# Pressure as a handle on the volume per atom of Ca2SiO4 (I4/mmm)

In this exercise, the pressure is varied until the volume per atom of Ca2SiO4 (I4/mmm) lies within 0.04 Å³ of 9.86 Å³. The volume per atom is calculated with r2SCAN in VASP 6.6.1. The settings that can be run are 0, 4, 8 and 16 GPa, and nothing in between.

A first calculation at 4 GPa yields 10.40 Å³. So far the result is too high, and it is known that pressure lowers the volume per atom. The search therefore continues with 16 GPa and obtains 9.84 Å³. With this, the result is within the tolerance and we stop after two runs.